# Search over share of Se replaced by Te for a target work function of ZrTiSe4 (single layer)

The question is which share of Se replaced by Te brings the work function of ZrTiSe4 (single layer) to 4.84 eV within 0.02 eV. It is answered by runs with PBE in SIESTA 5.4.2. Results can be obtained at 0, 50, 75 and 100 % only.

The search starts at 75 %. The result is 4.89 eV. This is too high. One run does not show which way to go, so a second run follows at 50 %. It gives 5.02 eV. That moved away from the target. So the search turns to the other side, at 100 %, which gives 4.85 eV. The result is close enough to the target. No further runs are needed.